# Tuning the volume per atom to reach a chosen pressure in Os (diamond)

The goal is a pressure of 9 GPa for Os (diamond), within 1 GPa. We look for the volume per atom that gives it. The runs use revPBE in the unnamed plane-wave code. There are runs at 20.778, 21.644, 22.51 and 24.241 Å³. Those are the only settings we can use.

First try: 24.241 Å³. That gives −17 GPa. Right now we are too low. From physics, a smaller volume means a higher pressure. So the next run should use 22.51 Å³. That run gives −7 GPa.

A linear estimate from the last two points puts the target near 19.74 Å³. We run at 20.778 Å³, the closest available setting. That gives 9 GPa. This meets the target 9 GPa within the tolerance. No more runs are needed.